Band gap among crystals of space group P4/mmm that contain chlorine

The aim is to identify, among 10 crystals of space group P4/mmm that contain chlorine, a crystal whose band gap is 5.39 eV within 0.20 eV. Calculations with LAK in VASP 6.6.1 are performed on one candidate at a time. The crystal structures used in these calculations had previously been relaxed with PBEsol. For all candidates, the mean atomic mass is available beforehand and appears in the table that follows.

\begin{tabular}{lr}
\hline
candidate & mean atomic mass (u) \\
\hline
Cs2AgSbCl6 & 70.81 \\
NaInICl & 75.04 \\
NaLiICl & 48.07 \\
K2ClF & 33.16 \\
Cs2LiSbCl6 & 60.72 \\
KNaCl2 & 33.25 \\
Cs2SnPbCl6 & 80.44 \\
CsSnBrCl2 & 80.48 \\
Cs4TiSnCl12 & 62.42 \\
Cs2ICl & 107.04 \\
\hline
\end{tabular}

The choice of candidates rests on earlier findings for crystals of space group P4/mmm that contain chlorine, according to which their mean atomic masses and band gaps mostly vary in opposite directions. For NaInICl, the first candidate, the band gap is found to be 1.17 eV. This result is too low, so a crystal with a lower mean atomic mass is taken next: K2ClF, whose mean atomic mass is 33.16 u. It gives 5.70 eV. A linear estimate based on the last two calculations gives a mean atomic mass of approximately 36.03 u. The search continues with KNaCl2, whose mean atomic mass of 33.25 u is the nearest available, and obtains 5.52 eV. With this value the search is complete, as this crystal meets the requirement.